## Search over strain along [11-20] under uniaxial stress for a chosen volume per atom of CsBa2AsCl2 (P-6m2)

The task is to find the strain along [11-20] under uniaxial stress at which the volume per atom of CsBa2AsCl2 (P-6m2) reaches 40.03 Å³, within 0.02 Å³. Each run is a PBE calculation in VASP. The workflow accepts 0, +0.75, +1.5 and +2.25 % as settings and no others.

At +0.75 %, the first run yields 39.79 Å³.

+1.5 % is chosen next because the value is too low and stretching a crystal usually gives it more volume. The calculation returns 39.91 Å³.

Drawing a straight line through the last two results puts the target near +2.25 %. The next run uses +2.25 % and gives 40.03 Å³.

That lies within the tolerance, which ends the search.